At what biaxial strain in the (0001) plane does the minimum direct gap of InTe (P6_3/mmc) come to 0.723 eV, within 0.030 eV? Calculations with PBE+D3(BJ) in Quantum ESPRESSO 7.5 answer this. The available settings are limited to -3.6, -2.4, -1.2 and 0 %.

We start at 0 % and get 0.304 eV. The value from the first run, made at one end of the range of settings, is too low. The remaining candidates all lie on one side of it. Taking −2.4 % next, we get 0.725 eV. This lies within the tolerance around the target of 0.723 eV, and the search stops after two runs. By interpolation between the runs, the setting for exactly 0.723 eV is close to −2.39 %.